Search over biaxial strain in the (100) plane for a prescribed strain normal to the plane in ZrSi2GeO8 (P2/m)

The aim is to find the biaxial strain in the (100) plane at which the strain normal to the plane of ZrSi2GeO8 (P2/m) equals -1.945 % to within 0.200 %. Calculations were performed with PBE in Quantum ESPRESSO. Within this data set, the setting takes the values -2, -1, +1 and +2 % only.

Starting at -1 %, the calculation gives 1.062 %. Because a crystal that is stretched in a plane usually gets thinner across it and the present value is too high, setting +2 % was taken next. It gave -1.994 %. This value lies within the tolerance of the target, and the search stops here. Exactly -1.945 % is expected at about +1.95 %, as interpolated between the runs.